Sought is the one among 12 crystals that contain aluminium whose effective electron mass equals 0.072 mₑ within 0.010 mₑ. Each candidate is calculated in turn with PBE+D3(BJ) using VASP 6.6.1. With PBEsol, the crystal structures had been relaxed prior to the calculations reported here.

For each candidate, earlier calculations provide the minimum direct gap:

\begin{tabular}{lrr}
\hline
candidate & structure & minimum direct gap (eV) \\
\hline
AlGa2As3 & P-4m2 & 0.8 \\
AlGaInN3 & Cm & 1.3 \\
AlGa4SbAs4 & I-4m2 & 0.4 \\
Al2Ga3InAs6 & P31m & 0.5 \\
K2NaAlF6 & Fm-3m & 7.2 \\
AlGa4As4P & I-4m2 & 1.0 \\
AlInHgTe4 & I-4 & 1.0 \\
AlIn4N5 & C2/m & 0.9 \\
AlGaInAs3 & Imm2 & 0.5 \\
AlIn2Sb2P & Cm & 0.3 \\
Al2InSbAs2 & Imm2 & 0.7 \\
Al4N3F3 & C2 & 3.2 \\
\hline
\end{tabular}

Earlier results for crystals that contain aluminium show that those with a larger minimum direct gap mostly also have a larger effective electron mass. This guides the choice of candidates. The search begins with AlGa4SbAs4, which gives 0.035 mₑ. Since the result is too low, the next candidate has a larger minimum direct gap. AlGa2As3, with 0.8 eV, gives 0.056 mₑ. Too low. Moving to a larger minimum direct gap, the next choice is AlGa4As4P (1.0 eV), which yields 0.066 mₑ. This is the crystal that was looked for, and the search ends here.